Among 11 crystals that contain bromine, we look for one with a minimum direct gap of 2.4 eV, within 0.1 eV. Each candidate is calculated in turn, using HSE06@PBE in GPAW 26.7.0. The geometries used here come from an earlier relaxation with r2SCAN+D3(BJ). The candidates and their known mean atomic masses are as follows.

```
candidate	structure	mean atomic mass (u)
SrSnBr4	P4/nmm	87.7
Be4I5Br3	P1	75.9
SrPbBr4	P4/nmm	102.4
ZrPbBr6	P312	97.2
BiBrO	Pnma	101.6
BiSeBr	Pnma	122.6
CdGeBr6	R3	83.1
ZnCdBr2Cl2	Cm	68.1
K2SrH2Br2	P4/mmm	46.8
HBr	I4mm	40.5
PbBr4	P-43m	105.4
```

We choose with a rule drawn from earlier results for crystals that contain bromine: a higher mean atomic mass mostly means a smaller minimum direct gap.

For the first candidate, K2SrH2Br2, the calculation gives 4.0 eV. To bring the value down, we pick CdGeBr6, whose mean atomic mass of 83.1 u is higher. This yields 2.5 eV. For CdGeBr6 we obtain 2.5 eV, close enough to 2.4 eV, and the search ends after two runs.